The question is at which biaxial strain in the (001) plane the mean nearest-neighbour distance of LuH2 (fluorite) reaches 2.175 Å, within 0.001 Å. This is answered by calculations with r2SCAN in the unnamed code. Only a fixed set of settings can be used for the runs, namely 0, +0.75, +1.5 and +2.25 %.

At 0 %, a value of 2.162 Å is obtained.

The value so far is too low. Since stretching a crystal usually moves its atoms apart, the next run uses +1.5 %, which gives 2.175 Å.

This falls within the tolerance, so the search is complete after two runs.